Finding the biaxial strain in the (001) plane that gives NbPbO3 (cubic perovskite) a desired mean nearest-neighbour distance

To find out which biaxial strain in the (001) plane gives NbPbO3 (cubic perovskite) a mean nearest-neighbour distance of 2.150 Å, within 0.003 Å, we carry out a series of PBEsol calculations in VASP. Calculations are available only at the following settings: -3.6, -2.4, -1.2 and 0 %.

At 0 %, the first run gives 2.186 Å. The value so far is too high. Since stretching a crystal usually moves its atoms apart, the next setting to try is -2.4 %, which gives 2.151 Å. This is close enough to 2.150 Å to end the search, which took two runs in total.